Using VASP 6.6.1 with r2SCAN, we vary the share of Sr replaced by Ca for Sr2InPd2 (C2/c) until its lattice parameter b comes to 5.82 Å, within 0.02 Å. The setting can take the values 0, 25, 50, 75 and 100 %, and runs at intermediate settings are not possible.

The first run, at 50 %, gives 5.91 Å. The first value is too high, and one point gives no direction. The run at 75 % returns 5.83 Å. That meets the target of 5.82 Å within the tolerance. The search ends after two runs.